Using r2SCAN+D3(BJ) in the unnamed code, we calculate the change in volume per atom of 9 lanthanum-doped crystals one by one until a value of 3.1 %, within 0.1 %, is found. The table below lists the distance to the site's neighbours of the candidates, as obtained in earlier calculations.

| candidate | crystal structure | defect | mean distance to neighbours (Å) |
|---|---|---|---|
| YCuO2 | R-3m | La-doped, cell of 28 atoms | 2.41 |
| Hf2TaSnS8 | P3m1 | La-doped, cell of 48 atoms | 2.74 |
| SrO2 | Cmcm | La-doped, cell of 36 atoms | 2.48 |
| ScNbO4 | P2/c | La-doped, cell of 24 atoms | 2.38 |
| WS2 | P6_3/mmc | La-doped, cell of 24 atoms | 2.67 |
| ThBaBr6 | Pmma | La-doped, cell of 32 atoms | 3.16 |
| MgZn2O3 | Pmm2 | La-doped, cell of 48 atoms | 2.26 |
| Y | fcc | La-doped, cell of 27 atoms | 3.60 |
| BaSrHfTiO6 | F-43m | La-doped, cell of 40 atoms | 2.77 |

In lanthanum-doped crystals, as earlier results show, those with a larger distance to the site's neighbours mostly have a smaller change in volume per atom. The search is directed accordingly.

1. The search begins with La-doped Hf2TaSnS8. Its change in volume per atom is 1.6 %.
2. Because this is too low, the search moves to La-doped SrO2, a crystal with a smaller distance to the site's neighbours of 2.48 Å. Its result is 0.6 %.
3. The result for La-doped SrO2 moved away from the target, against the rule of thumb, so the distance to the site's neighbours is not all that counts. The search continues. Since the result is too low, the next candidate should have a smaller distance to the site's neighbours. We choose La-doped MgZn2O3, with 2.26 Å, and obtain 3.2 %.

This crystal is therefore the one that was sought, and the search ends after three runs.